We search 16 crystals that contain zinc for an effective electron mass of 0.33 mₑ, within 0.01 mₑ, running r2SCAN in VASP 6.6.1 on a single candidate at each step.

Earlier calculations give the minimum direct gap of each candidate, as listed below.

\begin{tabular}{lrr}
\hline
candidate & structure & minimum direct gap (eV) \\
\hline
ZnIn4CdO8 & F-43m & 1.73 \\
Mg4ZnCdO6 & Pm & 3.17 \\
ZnCd7Se8 & P3m1 & 1.09 \\
MgZn3O4 & I-42m & 1.84 \\
Sr4MgZnN4 & Cmmm & 0.49 \\
ZnSiO3 & R32 & 4.40 \\
CaZnC2O6 & R-3 & 5.62 \\
Mg3ZnO4 & P3m1 & 2.69 \\
Zn3Be2TeS4 & R3m & 1.89 \\
Zn4CdSe4S & Imm2 & 1.75 \\
Zn2TeS & P-4m2 & 1.42 \\
MgZnGa4O8 & F-43m & 3.65 \\
ZnAg2SiTe4 & I-4 & 1.06 \\
Zn4Cd2Te3S3 & Cm & 1.00 \\
Zn5SeS4 & I-4m2 & 2.44 \\
Zn5TeSe2S2 & I-4m2 & 1.67 \\
\hline
\end{tabular}

The search draws on earlier results for crystals that contain zinc, which show that a larger minimum direct gap mostly comes with a larger effective electron mass. A calculation on Zn4Cd2Te3S3 opens the search and returns 0.14 mₑ. The result lies below the target. We move to a larger minimum direct gap and take Zn3Be2TeS4 (1.89 eV), which yields 0.24 mₑ. The last two results suggest, by a linear estimate, a minimum direct gap of about 2.69 eV, so the next candidate is Mg3ZnO4 (2.69 eV). Its result is 0.34 mₑ. This meets the target of 0.33 mₑ, and the search stops after three runs.